Matching a given density of states near the Fermi level among crystals that contain lanthanum

The aim is to find which of 9 crystals that contain lanthanum has a density of states near the Fermi level of 0.464 states/eV per atom, within 0.020 states/eV per atom. The density of states near the Fermi level is calculated for one candidate at a time with PBE in GPAW. Structural relaxation preceded these calculations and was performed with r2SCAN. Known values of the mean atomic mass for all candidates are given in the table.

```
candidate	mean atomic mass (u)
LaAl2Ge2 (P-3m1)	67.6
LaTe (rock salt)	133.3
LaIn2 (Imma)	122.8
LaGe2 (I4/mmm)	94.7
LaAl2Ga2 (P-3m1)	66.5
LaC2 (I4/mmm)	54.3
LaPd2As2 (I4/mmm)	100.3
LaAl2As2 (P-3m1)	68.5
LaAl2Sb2 (P-3m1)	87.3
```

The choice was guided by a trend found in earlier results for crystals that contain lanthanum: where the mean atomic mass is higher, the density of states near the Fermi level is mostly higher as well.

1. Starting with LaC2, the calculated value is 0.345 states/eV per atom.
2. To raise the result, a candidate with a higher mean atomic mass is selected: LaAl2As2 (68.5 u), giving 0.606 states/eV per atom.
3. By a straight line through the last two points, the target corresponds to a mean atomic mass of about 60.8 u. LaAl2Ga2, with 66.5 u, is the closest of the remaining crystals and gives 0.460 states/eV per atom.

Its value lies within the tolerance, and it is thus the crystal sought.